The task is to find, among 10 crystals of space group P4mm that contain oxygen, a crystal with a minimum direct gap of 0.69 eV, to within 0.09 eV, calculating one candidate at a time with PBEsol in VASP. To start with, this is the formation energy of each candidate from earlier calculations:

```
candidate,formation energy (eV/atom)
CaSn3Pb2O9,-1.723
ZrSiPb2O6,-2.245
KLaHfSnO6,-2.830
TaNb2AsO10,-2.241
NaPb2BiO6,-1.048
SrTiSnPbO6,-2.363
ZrHfSn2O6,-2.556
ZrSn2Pb3O9,-1.845
SrHfO3,-3.474
BaZrCl2O2,-2.701
```

What guides the choice is a trend in earlier results for crystals of space group P4mm that contain oxygen: where the formation energy is higher, the minimum direct gap is mostly smaller.

1. The first calculation is for ZrSn2Pb3O9, and the result is 2.55 eV.
2. The value lies above the target. A crystal with a higher formation energy should help, so NaPb2BiO6 (−1.048 eV/atom) is next, giving 0.68 eV.

So this is the crystal we were looking for.